Among 14 films that contain hydrogen, we look for an ionisation energy of 5.58 eV, within 0.20 eV, by computing one candidate at a time with HSE06 in VASP 6.6.1. The geometries stem from an earlier relaxation at the PBEsol level.

For each candidate, the band gap is known from earlier calculations, as the following table shows.

| candidate | crystal structure | film | band gap (eV) |
|---|---|---|---|
| Rb2CaH4(001) | – | 15 Å, H at the surface | 4.0 |
| Sr2Ca2H7F(010) | – | 14 Å, F at the surface | 3.5 |
| Ba2PtH6(110) | Cmce | 10.9 Å | 2.9 |
| NaBH4(001) | P4_2/nmc | 11.6 Å | 6.9 |
| SiGe3H(010) | – | 13 Å, H-capped, H at the surface | 1.1 |
| KHS(010) | P2_1/m | 9.7 Å | 4.2 |
| LiAlH4(110) | P-43m | 5.7 Å | 5.8 |
| Rb2CaH3Cl(001) | – | 15 Å, Cl at the surface | 4.8 |
| SrCaH4(010) | – | 14 Å, H at the surface | 3.5 |
| KH(110) | rock salt | 15.9 Å | 3.3 |
| Cs2PtH2Br4(110) | – | 8 Å, H at the surface | 3.7 |
| Ge4H(0001) | – | 13 Å, H-capped, H at the surface | 0.9 |
| CsHF2(100) | – | 9 Å, F at the surface | 8.1 |
| NaAsHF5(001) | – | 8 Å, H at the surface | 7.5 |

Earlier results for films that contain hydrogen show that those with a larger band gap mostly have a higher ionisation energy, and this guides the choice of candidates.

1. The search begins with NaAsHF5(001), which yields 9.53 eV.
2. A smaller band gap should lower the result, so we calculate Ba2PtH6(110), with 2.9 eV, and find 4.31 eV.
3. A linear estimate from the last two results places the target near a band gap of 4.0 eV. The nearest remaining candidate, Rb2CaH4(001) with 4.0 eV, yields 4.76 eV.
4. A straight line through the last two results puts the target at a band gap of about 6.0 eV. Of the remaining candidates, LiAlH4(110) comes closest (5.8 eV) and gives 7.89 eV.
5. The value exceeds the target. We therefore choose KHS(010), whose band gap is smaller at 4.2 eV, and obtain 5.69 eV.

This makes it the crystal sought, and the search stops here.